For BiSbTeSe2 (single layer), the aim is an electron affinity of 4.552 eV, within 0.010 eV. The strain along a shortest lattice vector under uniaxial stress is varied, and each setting is calculated with RPBE in GPAW. Before these calculations, all structures had been relaxed with PBEsol. Calculations are available only at 0, +1, +2 and +4 %.

The initial run is made at 0 % and gives 4.299 eV. The first run used an extreme setting, and its value was too low. Only settings on one side therefore remain. The next run uses +2 %. It gives 4.416 eV. Drawing a straight line through the two latest points places the target near +4.3 %. The run is made at +4 %, the nearest available setting, and gives 4.554 eV. The run at +4 % meets the target with a value of 4.554 eV. This required three runs in total.